Si3Ge3N8 (Imm2): locating the biaxial strain in the (001) plane that yields a chosen minimum direct gap

Target for this series: a minimum direct gap of 2.240 eV for Si3Ge3N8 (Imm2), within 0.010 eV, by adjusting the biaxial strain in the (001) plane. Calculations are done with optB86b-vdW in VASP 6.6.1. The structures used here are those obtained from a relaxation with r2SCAN. No settings other than 0, +1, +2 and +3 % could be computed in this series.

A first calculation was made at +3 %. It gave 1.918 eV. Because the first run was made at the extreme setting and its result was too low, the search can proceed in one direction only. The run at +2 % followed and gave 2.096 eV. According to a linear estimate based on the last two runs, the target lies at about +1.2 %. The nearest possible setting is +1 %, and it gave 2.211 eV. The result moved towards the target without reaching it. A run further on, at 0 %, gave 2.240 eV. The target is thus met within the tolerance, and the search concludes.